Here I determine, with r2SCAN calculations in the unnamed code, the share of Mg replaced by Zn at which MgO (rock salt) has a band gap of 5.619 eV within 0.200 eV. The available settings are 0, 25, 50, 75 and 100 %, and I have no runs between them.

My first run is at 75 % and yields 1.877 eV.

That is too low, and from one run I cannot tell which way to go, so I make a second run at 100 %. It gives 1.567 eV.

The last step went the wrong way, so I try 25 % on the other side. It gives 3.050 eV.

The last step helped but not enough, so I go on to 0 %, which gives 5.684 eV.

This result is within the tolerance, which ends the search after four runs.

Here is the complete set of runs, in the sequence in which I performed them.

| share replaced (%) | band gap (eV) |
|---|---|
| 75 | 1.877 |
| 100 | 1.567 |
| 25 | 3.050 |
| 0 | 5.684 |